### Finding the biaxial strain in the (001) plane that gives AlAg2BS4 (I-4) a chosen strain normal to the plane

For AlAg2BS4 (I-4) I look for the biaxial strain in the (001) plane at which the strain normal to the plane comes to -2.0 %, within 0.2 %, using PBEsol calculations in ABINIT. Keep in mind that the only settings I am able to compute are -1.5, -0.75, +0.75 and +1.5 %.

At -1.5 % I obtain 2.1 %. The value so far is too high. Since a crystal that is stretched in a plane usually gets thinner across it, I move to +0.75 %, which gives -1.1 %.

The linear estimate from the last two runs is about +1.38 %. The nearest setting I can use is +1.5 %, and there I obtain -2.1 %. That meets the target -2.0 % within the tolerance, and I stop.